Which of 12 crystals of space group C2/c has a formation energy of -1.46 eV/atom, to within 0.10 eV/atom? To answer this, the formation energy is calculated with PBE in Quantum ESPRESSO for one candidate at a time. The table below lists the volume per atom of each candidate, taken from earlier calculations.

| candidate | volume per atom (Å³) |
|---|---|
| LiNbO3 | 12.372 |
| K3GaP2 | 37.770 |
| In2PtBi2 | 26.409 |
| YMn2O4 | 13.166 |
| Na2PbO2 | 20.397 |
| Na4B2O5 | 11.892 |
| Li2PbO2 | 15.045 |
| MgSiO3 | 11.181 |
| Li2PbO3 | 11.126 |
| LuTaO4 | 11.845 |
| ScNbO4 | 11.249 |
| SiSn | 27.447 |

The choice is guided by a trend in earlier results for crystals of space group C2/c: those with a larger volume per atom mostly show a higher formation energy. For K3GaP2, the first candidate, the calculation yields -0.39 eV/atom. Since the value exceeds the target, the next candidate should have a smaller volume per atom. The choice falls on SiSn (27.447 Å³), which gives 0.11 eV/atom. For SiSn, the value departs from the target rather than approaching it. This shows that the volume per atom is not all that matters, and further candidates are considered. To lower the result, the search moves to a smaller volume per atom, selecting Li2PbO2 (15.045 Å³). The value obtained is -1.45 eV/atom. Accordingly, this is the crystal that was looked for, and no further candidates need be examined.